Which of these 10 films that contain indium has an ionisation energy of 4.89 eV, give or take 0.05 eV? One candidate at a time, HSE06+D3(BJ) calculations in VASP answer that. Before these runs, all structures were relaxed with r2SCAN. From earlier calculations, the band gap of each candidate is already known:

| candidate | crystal structure | film | band gap (eV) |
|---|---|---|---|
| AlIn2SbAs2(100) | Imm2 | 4.4 Å | 2.1 |
| Ga2InSbAs2(11-20) | P3m1 | 6.4 Å | 0.9 |
| InGaZnO4(11-20) | R3m | 8.2 Å | 3.0 |
| GaIn2Sb2As(010) | Imm2 | 19.9 Å | 0.5 |
| GaIn2SbAs2(010) | Imm2 | 12.9 Å | 1.1 |
| In3Sb2As(100) | I-4m2 | 9.0 Å | 1.2 |
| Al2GaIn2P5(11-20) | R3m | 4.0 Å | 2.8 |
| Ga3In2As4P(11-20) | R3m | 4.1 Å | 2.3 |
| Al2InSb2As(010) | Cm | 6.6 Å | 0.8 |
| In3P2N(11-20) | P3m1 | 3.9 Å | 2.5 |

Among films that contain indium, a larger band gap mostly goes with a higher ionisation energy, at least in earlier results. That is a useful guide here.

First up is Al2InSb2As(010), which gives 5.33 eV. To bring the value down, GaIn2Sb2As(010) is next, as its band gap is smaller (0.5 eV). The result is 4.91 eV. It falls within the tolerance, so the crystal has been found.